The question here is at which biaxial strain in the (001) plane the minimum direct gap of W2MoO9 (Cmmm) reaches 1.55 eV, within 0.01 eV. I answered it with LAK calculations in VASP 6.6.1. The crystal structures were relaxed beforehand with a different method, r2SCAN. Keep in mind that we can run it at -2.25, -1.5, -0.75 and 0 %, and at no other setting.

The first setting tried was 0 %, and it gave 1.50 eV. The first run was at one end of the available settings, and its result came out too low. That leaves only the settings on one side, so the next run used −0.75 %, which gives 1.55 eV. This result is close enough to 1.55 eV, so no further runs are needed. The search took two runs in total.